## Finding the thickness of a film with (10-10) faces that gives GaP (wurtzite) a chosen mean nearest-neighbour distance

We want to know at which thickness of a film with (10-10) faces the mean nearest-neighbour distance of GaP (wurtzite) reaches 2.322 Å, within 0.002 Å. We answer this with r2SCAN calculations in the unnamed plane-wave code. Runs are available at 6.6, 10, 13.3 and 16.6 Å and at no other settings.

The first run, at 6.6 Å, gives 2.294 Å. With the starting setting at the edge of what is available and its result below the target, the search can only proceed in one direction. It moves to 10 Å, where the calculation returns 2.312 Å. Since the last step helped but did not go far enough, we move on in the same direction to 13.3 Å. The result is 2.323 Å. That is within the tolerance, and the search stops here, after three runs in total.